Which of 14 crystals that contain aluminium has a shear modulus of 86.8 GPa, within 4.0 GPa? To find out, we calculate the shear modulus with PBEsol in the unnamed plane-wave code, one candidate at a time. Earlier calculations already give the formation energy of each candidate, as listed below.

```
candidate             formation energy (eV/atom)
Hf2Al3Pd (R-3m)                          -0.6378
TiNbAl2Ru4 (R-3m)                        -0.6959
TiAlCo2 (P4/mmm)                         -0.5673
Hf2Al3Rh (R-3m)                          -0.6746
AlGaIn2As2P2 (Fmm2)                      -0.2957
TiAlWC (P-6m2)                           -0.5003
AlAuTe2 (I-42d)                          -0.2326
Al3GaIn2N6 (P1)                          -0.8244
Al5RhMo2 (P4/mmm)                        -0.2324
Al5B3N8 (Pm)                             -1.1291
AlAgHg2Te4 (I-42m)                       -0.2194
Zn2AlInO5 (P6_3/mmc)                     -1.9513
Al5AsP3N (Imm2)                          -0.5677
Al3In3SbAs3P2 (P31m)                     -0.2723
```

Previous results give us a rule of thumb for crystals that contain aluminium. When their formation energy is higher, their shear modulus is mostly lower, and this guides the choice.

Our first calculation, for Al5B3N8, gives 133.3 GPa. The result is above the target, so we turn to a crystal with a higher formation energy, namely Al5AsP3N (-0.5677 eV/atom), which gives 48.4 GPa. On a straight line through the last two results, the target falls at a formation energy of about -0.8216 eV/atom. So we try Al3GaIn2N6, the closest one left at -0.8244 eV/atom, and get 92.2 GPa. The linear estimate from the last two results is a formation energy of about -0.7928 eV/atom. That makes TiNbAl2Ru4, with -0.6959 eV/atom, the nearest remaining match, and it gives 109.6 GPa. With TiNbAl2Ru4, the value moved away from the target rather than toward it. The formation energy is a guide, not the whole answer, so we carry on. Since the result lies above the target, we turn to a crystal with a higher formation energy. This is Hf2Al3Pd, at -0.6378 eV/atom, and it gives 85.1 GPa. This crystal fits the target of 86.8 GPa, and the search ends here.